# Identifying a crystal with a required bulk modulus among crystals that contain hafnium

The aim of this search is to identify, among 13 crystals that contain hafnium, one whose bulk modulus equals 221 GPa to within 6 GPa. Each candidate was calculated individually with UPET at the PET-OMat-S level.

The table below gives the formation energy of each candidate, taken from earlier calculations.

| candidate | formation energy (eV/atom) |
|---|---|
| ZrHfMo2N4 (C2) | −1.0047 |
| MgHfAs2 (I-42d) | −0.4901 |
| Hf3TiSi8 (C222) | −0.4750 |
| ZrHfCo4Si4 (C2/m) | −0.7778 |
| Hf3Ti3Al6C10 (P-3m1) | −0.5635 |
| ZrHfWMo3 (R3m) | −0.1432 |
| HfNb2CrC4 (R3m) | −0.4428 |
| HfV3Si3Ge (Pm) | −0.4027 |
| HfTiNbN3 (I4mm) | −1.5186 |
| ZrHfCu2 (Pmma) | −0.1386 |
| HfCrCN (R3m) | −0.7688 |
| Hf4CN2 (Cccm) | −1.3710 |
| HfPdSi2 (Pmc2_1) | −0.4828 |

The choice of the next candidate draws on earlier results for crystals that contain hafnium, in which a higher formation energy was mostly accompanied by a lower bulk modulus.

1. The first calculation, for ZrHfCu2, yields a bulk modulus of 120 GPa.
2. The result is under the target, so we moved to ZrHfCo4Si4, a crystal with a lower formation energy (−0.7778 eV/atom). Its value is 180 GPa.
3. The last two results, connected by a straight line, point to a formation energy of around −1.2146 eV/atom. Of those remaining, Hf4CN2 lies nearest at −1.3710 eV/atom and yields 217 GPa.

The search thus ends with this crystal, whose value agrees with the target of 221 GPa within the tolerance.